## Searching crystals of space group I-4 for a target band gap

The search covers 11 crystals of space group I-4 and looks for a band gap of 1.224 eV ± 0.100 eV. Each candidate gets its own PBEsol calculation in VASP 6.6.1.

The volume per atom of each candidate is known from earlier calculations and appears below.

```
candidate	volume per atom (Å³)
BeMoO4	19.726
Ga4SbAs5	24.721
AlInHgTe4	32.872
ScNbS4	26.640
ZrSi2GeSe8	21.869
ZrHf2TiO8	10.743
Li2GePbS4	23.535
CaCu2GeTe4	29.944
Li2AlInS4	20.935
BaW2PbO8	15.738
MgAl2GeN4	11.065
```

Among crystals of space group I-4, earlier results show that a larger volume per atom mostly goes with a smaller band gap. This guides the choice. We start with AlInHgTe4. Its band gap comes out as 0.945 eV. The result stays under the target. The next candidate, CaCu2GeTe4, has a smaller volume per atom (29.944 Å³) and gives 0.000 eV. Contrary to the guide, the result for CaCu2GeTe4 drifts from the target. The volume per atom is only part of the picture. Since the value is too low, we choose Ga4SbAs5, whose volume per atom is smaller at 24.721 Å³. Its result is 0.000 eV. The result falls short of the target. We move to a smaller volume per atom and pick Li2AlInS4 (20.935 Å³), which gives 2.890 eV. The last two results, joined by a straight line, call for a volume per atom near 23.118 Å³. Among the candidates left, Li2GePbS4 at 23.535 Å³ comes nearest and gives 1.235 eV. The value falls within the tolerance, which makes this the crystal the search looks for.